**Finding the biaxial strain in the (001) plane that gives InSe (C2/m) a chosen minimum direct gap**

This page records a search for the biaxial strain in the (001) plane at which the minimum direct gap of InSe (C2/m) comes to 1.41 eV, with a tolerance of 0.01 eV. All runs use r2SCAN+rVV10 in VASP. The set of possible runs is fixed: 0, +1.2, +2.4 and +3.6 %.

The first run, at +1.2 %, gives 1.43 eV. That is too high, and a single run does not show which way to go, so a second run is made at 0 %. It gives 1.57 eV. The result moved away from the target, so +2.4 %, in the opposite direction, is next. It yields 1.40 eV. That is close enough to the target of 1.41 eV, and the search stops after three runs. An interpolation between the runs puts exactly 1.41 eV at roughly +2.00 %.

For reference, all runs are set out here in chronological order.

\begin{tabular}{lr}
\hline
strain (\%) & minimum direct gap (eV) \\
\hline
1.2 & 1.43 \\
0 & 1.57 \\
2.4 & 1.40 \\
\hline
\end{tabular}